### Picking from crystals of four elements by minimum direct gap

Among 11 crystals of four elements I want to find one with a minimum direct gap of 2.220 eV, within 0.100 eV. The minimum direct gap is computed with PBE in the unnamed plane-wave code for one candidate after another. I start from the formation energy of the candidates, which is known from earlier calculations:

```
candidate   structure  formation energy (eV/atom)
K2SnPbCl6      P4/mmm                      -1.428
Cd3HgSeS3        P3m1                      -0.518
KLaHf2O6        Fm-3m                      -3.129
ZnCdSn2O6          R3                      -1.434
NaLiI6O16         P-4                      -0.558
Al6Sb3AsP2         Cm                      -0.310
ScAlGa2N4       P-42m                      -0.892
LiLaSO         P4/nmm                      -2.478
LiYZr2O6         Amm2                      -3.078
In2SiGeO7          Cm                      -1.902
YGa9In2N12         P1                      -0.372
```

Among crystals of four elements, a higher formation energy has mostly gone with a smaller minimum direct gap in earlier results, so I let that steer the search.

The first candidate is YGa9In2N12. It gives 1.188 eV.

The value falls short, so I look for a lower formation energy and pick K2SnPbCl6, at -1.428 eV/atom. Its result is 1.400 eV.

The result is too low. The next candidate should have a lower formation energy, so I take In2SiGeO7, with -1.902 eV/atom, and obtain 2.256 eV.

This is near enough to 2.220 eV, and I take this crystal as the one sought.